Here is how I looked for the share of Mg replaced by Sn that brings the lattice parameter a of Mg3ZnO4 (Pm-3m) to 4.8932 Å, within 0.0300 Å. All runs used PBEsol in GPAW. The setup allows runs at 0, 33.3, 66.7 and 100 %, but not at any other setting.

The first run, at 33.3 %, gave 4.5233 Å. Too low, but with only one run I couldn't tell which way to move. A second run at 0 % gave 4.2314 Å. A linear estimate from the last two runs gives about 75 %. Running at 66.7 %, the nearest setting available, gave 4.7283 Å. Going by a straight line through the last two points, about 89 % should hit the target. The nearest setting, 100 %, gave 4.8863 Å. Since that falls inside the tolerance, no further runs were needed. In total it took four runs.